Calculations with SevenNet-l3i5 in SevenNet search 11 crystals that contain ruthenium for a Young's modulus of 136.05 GPa, within 6.00 GPa, one candidate at a time.

Previous calculations fix the volume per atom of every candidate. The table below gathers these results.

```
candidate          structure  volume per atom (Å³)
Ru4Si3Ge                  R3                  13.7
HfRuSn2O6               C2/m                  13.1
Fe7Ru                  Im-3m                  11.6
ScTaFeRu                P4mm                  15.5
CoNiRuGe6               P3m1                  15.7
Co4NiRu3                Amm2                  11.9
NbCo3Ru3Mo                Pm                  13.3
BaRuO3      cubic perovskite                  13.4
Cs4PtRuF12             P-3m1                  20.1
Ru2SiGe              Heusler                  13.3
SrRu2PbO6               Imm2                  12.7
```

The choice follows a trend from earlier results for crystals that contain ruthenium: those with a larger volume per atom mostly have a lower Young's modulus.

The first candidate is Cs4PtRuF12, and its Young's modulus is 16.80 GPa.

The result falls short of the target. We turn to a crystal with a smaller volume per atom, ScTaFeRu with 15.5 Å³, and obtain 121.54 GPa.

Since the value is too low, the search moves to Ru4Si3Ge, whose volume per atom is smaller at 13.7 Å³. Its result is 139.75 GPa.

The search therefore ends with this crystal, after three runs.